Using r2SCAN in VASP 6.6.1, we determine at which share of Ti replaced by Si the lattice parameter a of TiO2 (P4_2/mnm) comes to 4.2797 Å, within 0.0200 Å. For this question, results exist at 0, 25, 50, 75 and 100 % only.

A first calculation at 50 % yields 4.3722 Å. Too high so far. A second point is needed to see the direction, and the run at 75 % gives 4.2921 Å. Since this lies within the tolerance, the search is finished.